The aim is to find, among 12 crystals of space group C2/m, one with a maximum zone-centre phonon frequency without LO shift of 586 cm⁻¹ to within 20 cm⁻¹. I compute the maximum zone-centre phonon frequency without LO shift for one candidate at a time using PET-OMAD-S in UPET 0.3.1.

The table gives the volume per atom of every candidate, as obtained in earlier calculations.

\begin{tabular}{lr}
\hline
candidate & volume per atom (Å³) \\
\hline
Ti7NbN8 & 9.436 \\
Ge5Sn2Te7 & 27.073 \\
Hf3CN2 & 11.659 \\
Sn4TeSe2S & 26.714 \\
Y2Sc2InN5 & 12.703 \\
Ta4NbC5 & 10.962 \\
Sc4InN5 & 11.419 \\
Sc2Si2O7 & 11.478 \\
Hg3Sn & 24.695 \\
Ti3Mo4 & 15.428 \\
ZrTiSn2S8 & 21.981 \\
Zr6C5 & 13.993 \\
\hline
\end{tabular}

For crystals of space group C2/m, earlier results indicate that the maximum zone-centre phonon frequency without LO shift is mostly lower where the volume per atom is larger. This guides my choice. I begin with Ge5Sn2Te7 and find a maximum zone-centre phonon frequency without LO shift of 145 cm⁻¹. The result falls short of the target. I therefore choose Ti3Mo4, whose volume per atom is smaller at 15.428 Å³, and obtain 274 cm⁻¹. With the result below the target, I move to Ti7NbN8, whose volume per atom of 9.436 Å³ is smaller. The calculation gives 621 cm⁻¹. Following a straight line through the last two results, the target should lie near a volume per atom of 10.040 Å³. The closest remaining candidate, Ta4NbC5 at 10.962 Å³, gives 671 cm⁻¹. Ta4NbC5 does not follow the rule of thumb, indicating that factors other than the volume per atom also count. Since the value is too high, the next candidate should have a larger volume per atom. I take Y2Sc2InN5 (12.703 Å³), which yields 586 cm⁻¹. I therefore take this crystal as the one I was looking for, since its result meets the target within the tolerance. In total I made five runs.